We look for the biaxial strain in the (11-20) plane at which the band gap of Mg2PBr (R3m) reaches 1.027 eV, within 0.008 eV, using HSE06@PBE in GPAW 26.7.0. All crystal structures used here come from an earlier relaxation with PBE. Runs can only be done at -3, -2, -1 and 0 %.

First, at 0 %: 1.182 eV. Starting from an extreme setting left just one direction open once the first value proved too high. Next in line is -2 %, which yields 1.079 eV. A straight line through the last two runs reaches the target at about -3.0 %. The nearest available setting is -3 %, which gives 1.031 eV. Since this falls within the tolerance, no further run is needed.